For Ga2TeSe (P3m1) I wanted the pressure at which the band gap reaches 0.32 eV, within 0.01 eV. I searched for it with PBE+D3 calculations in VASP. All structures come from an earlier relaxation with r2SCAN+D3(BJ), and I used them as they were. The settings are limited to 0, 2, 4 and 6 GPa, so any run has to use one of them.

I started at 0 GPa, which gave 0.43 eV. The first run, made at the limit of the available settings, produced a value that was too high. All remaining candidates therefore lay on one side of it, and of these I took 4 GPa, which gave 0.32 eV. Since this lies within the tolerance, no further runs were needed. The search took two runs in total.